We want to find the share of As replaced by Sb at which the density of BAs (zinc blende) comes to 5.606 g/cm³, to within 0.050 g/cm³, and use PBEsol calculations in VASP for this purpose. The calculations can only be run at the following settings: 0, 33.3, 66.7, 83.3 and 100 %.

The first run, at 66.7 %, gives 5.915 g/cm³.

Too high, then. To learn which way to go, a second run is made at 0 %, and it gives 5.222 g/cm³.

The linear estimate from the last two runs is about 37 %. The nearest available setting is 33.3 %, and there the value is 5.619 g/cm³.

The result therefore meets the target of 5.606 g/cm³ within the tolerance, and we end the search.